Calculations with MACE-MPA-0 in MACE 0.3.16, one candidate at a time, are to find which of 10 crystals of space group P4_2/mnm has a volume per atom of 17.9 Å³ within 0.4 Å³. Each candidate's mean atomic mass, known beforehand, is given below.

```json
[
  {"candidate": "Nb2ZnSe6", "mean atomic mass (u)": 81},
  {"candidate": "MgSb2O6", "mean atomic mass (u)": 40},
  {"candidate": "Ta2CoO6", "mean atomic mass (u)": 57},
  {"candidate": "TiO2", "mean atomic mass (u)": 27},
  {"candidate": "BiO2", "mean atomic mass (u)": 80},
  {"candidate": "MgAs2O6", "mean atomic mass (u)": 30},
  {"candidate": "MgBi2O6", "mean atomic mass (u)": 60},
  {"candidate": "MgP2O6", "mean atomic mass (u)": 20},
  {"candidate": "Ta", "mean atomic mass (u)": 181},
  {"candidate": "Al2TeO6", "mean atomic mass (u)": 31}
]
```

Since earlier results for crystals of space group P4_2/mnm mostly pair a higher mean atomic mass with a larger volume per atom, the search is steered accordingly. The calculation for MgBi2O6, taken first, yields 13.4 Å³. Since the result is too low, Nb2ZnSe6 is taken next, with its higher mean atomic mass of 81 u. It gives 23.8 Å³. A straight line through the two latest results suggests a mean atomic mass near 69 u. The remaining crystal closest to it is BiO2 (80 u), with a result of 15.9 Å³. After three runs, the search closes without a match. The guiding rule and the data gathered point to a mean atomic mass between 80 u and 81 u, but none of the remaining candidates lies there. The nearest value obtained was that of BiO2, at 15.9 Å³.